**Screening crystals that contain tellurium for a target effective hole mass**

I search 9 crystals that contain tellurium for an effective hole mass of 0.14 mₑ, within 0.02 mₑ. Each candidate gets its own TASK calculation in GPAW 26.7.0. The structures come from an earlier relaxation with PBE, not with the method used here.

We already have the band gap for every candidate from earlier calculations. They are:

```
candidate      structure  band gap (eV)
ScBiSb2Te4Se2         Pm           1.23
BiSb3Te4Se2           Pm           0.97
Be2TeS             P-4m2           2.69
ZnPbTeSe             R3m           1.66
Sc2BiSbTe4Se2         Pm           0.95
ZnHgTeSe             R3m           0.43
Cd5Pb3Te8             Cm           1.86
Cd5Hg3Te8             Cm           0.88
InGe2SbTe5            Cm           0.47
```

Earlier results for crystals that contain tellurium show that those with a larger band gap mostly have a larger effective hole mass, and I use that to guide the choice.

First comes ScBiSb2Te4Se2. Its effective hole mass is 0.48 mₑ. That is too high, so I take a crystal with a smaller band gap next: ZnHgTeSe, whose band gap is 0.43 eV. It gives 0.14 mₑ. It falls within the tolerance, so this crystal is the one, found after two runs.